Determination of the share of S replaced by O that gives CaS (rock salt) the required lattice parameter a

The question addressed here is which share of S replaced by O gives CaS (rock salt) a lattice parameter a of 5.47 Å, with a tolerance of 0.04 Å. The answer is obtained from PBEsol calculations in Quantum ESPRESSO 7.5. The set of admissible settings is restricted to 0, 25, 50, 75 and 100 %.

The search begins at 0 %, where the result is 5.63 Å.

At the extreme setting used first, the computed value is too high. The remaining settings lie on a single side, and 25 % is taken next. It gives 5.47 Å.

This result is within the tolerance, and the search ends after two runs.